This entry records a search over biaxial strain in the (10-10) plane for In6As5N (P31m). The target is a mean nearest-neighbour distance of 2.438 Å, within 0.001 Å, and each run is an r2SCAN+D4 calculation in the unnamed code. The available runs cover -1, -0.5, 0, +0.5 and +1 % and nothing in between.

The run at 0 % comes out at 2.434 Å. With the value too low, I used what is known from physics: stretching a crystal usually moves its atoms apart. That pointed me to +1 %, and the run gave 2.443 Å. By a linear estimate from the last two runs, the target lies near +0.44 %. I run the closest available setting, +0.5 %, and get 2.438 Å. That is close enough, so no further runs were needed.